Calculations with PBE, carried out in VASP, were used to determine the pressure at which the Fermi velocity of NbN (rock salt) equals 8.733 ×10⁵ m/s within 0.020 ×10⁵ m/s. Calculations are available only at the following settings: 0, 2.5, 5, 7.5 and 10 GPa.

The search begins at 5 GPa, where the result is 8.804 ×10⁵ m/s. Being too high, the result calls for a second run. With no direction known from one run, 7.5 GPa is chosen, giving 8.882 ×10⁵ m/s. On a straight line through the last two results, the target lies at approximately 2.7 GPa. At 2.5 GPa, the closest available setting, the value is 8.723 ×10⁵ m/s. With this result the target of 8.733 ×10⁵ m/s is met within the tolerance, and the search ends.